**Finding the pressure that gives TiSnS4 (I-4m2) the band gap we want**

We run VASP with PBE on TiSnS4 (I-4m2) and change the pressure until the band gap lands on 0.273 eV, within 0.010 eV. Here the calculations cover 0, 1.5, 3 and 4.5 GPa and no other settings.

The first run, at 0 GPa, gives 0.473 eV. Starting at an end of the range, we get a value that is too high. That leaves one direction to search in. 3 GPa comes next and gives 0.397 eV. We're heading the right way and need to go further, so we run 4.5 GPa and get 0.280 eV. This one lands close enough to 0.273 eV, inside the tolerance, and the search ends.